## Tuning the transverse strain of Mg2CuGeO4 (Cm) by strain along [001] under uniaxial stress

We looked for the strain along [001] under uniaxial stress at which Mg2CuGeO4 (Cm) has a transverse strain of -0.327 %, to within 0.030 %, using rev-vdW-DF2 in VASP. The possible settings were -1.5, -0.75, +0.75 and +1.5 %, and runs were restricted to these.

We started at -1.5 %, which gave 0.337 %.

Because a crystal that is stretched in one direction usually shrinks across it and the last result was too high, the next setting followed directly: +0.75 %. Its run gave -0.162 %.

The last two runs, joined by a straight line, pointed to about +1.49 %. The next run was at +1.5 %, the nearest available setting, and gave -0.320 %.

It lay within the tolerance, and the search stopped there.